Tuning Hf3TiC4 (Pmmm) to a set in-plane stress through the biaxial strain in the (001) plane

Search for Hf3TiC4 (Pmmm): at what biaxial strain in the (001) plane is the in-plane stress equal to -5.16 GPa, within 1.00 GPa? Each run is a PET-OMAD-S calculation in UPET. Runs are available only at -2, -1, +1 and +2 %.

The first run is at -2 %. It gives -10.56 GPa. Current value: too low. It is known that more stretching needs more tensile stress. That points to -1 %, which gives -4.95 GPa. That is close enough to -5.16 GPa. Search done after two runs. Interpolating between the runs gives about -1.04 % for exactly -5.16 GPa.